Target: an ionisation energy of 5.201 eV, within 0.100 eV. Candidates: 11 films with (010) faces. Method: PBE+D4 in CP2K, one candidate per run. The crystal structures were relaxed beforehand with PBEsol.

Known values of the band gap, from previous calculations, for all candidates:

| candidate | crystal structure | film | band gap (eV) |
|---|---|---|---|
| Si2N2O(010) | Cmc2_1 | 5.5 Å | 2.633 |
| Al2InAs2P(010) | Cm | 8.1 Å | 1.272 |
| Na2CuF4(010) | P2_1/c | 4.6 Å | 2.975 |
| AlGa3Sb4(010) | Cm | 8.7 Å | 0.615 |
| Al2In3As4N(010) | R3m | 4.0 Å | 1.685 |
| KLaC2O6(010) | Cm | 7.8 Å | 4.337 |
| BaGa2As2(010) | P2_1/c | 19.7 Å | 0.866 |
| Au2S3(010) | Fdd2 | 10.6 Å | 0.337 |
| CsCNO(010) | Pnma | 9.6 Å | 4.440 |
| LaSi(010) | Pnma | 4.0 Å | 0.174 |
| Cs2BrClO6(010) | Cm | 6.4 Å | 4.353 |

The search is guided by earlier results for films with (010) faces, in which a larger band gap mostly came with a higher ionisation energy. The search starts with KLaC2O6(010), which gives 6.355 eV. Since the value is above the target, the search moves to a smaller band gap. Si2N2O(010), at 2.633 eV, yields 6.385 eV. The result for Si2N2O(010) moved away from the target, against the rule of thumb. The band gap alone does not decide the outcome. The search continues. Since the value is above the target, the search moves to a smaller band gap. BaGa2As2(010), at 0.866 eV, yields 3.521 eV. By a linear estimate, the target corresponds to a band gap of about 1.903 eV. Among the remaining crystals, Al2In3As4N(010) at 1.685 eV is closest. It gives 5.405 eV. Linear estimate from the last two results: a band gap of about 1.596 eV. The closest remaining candidate is Al2InAs2P(010), at 1.272 eV. Result: 5.259 eV. With this result inside the tolerance, the crystal is identified and the search is complete after five runs.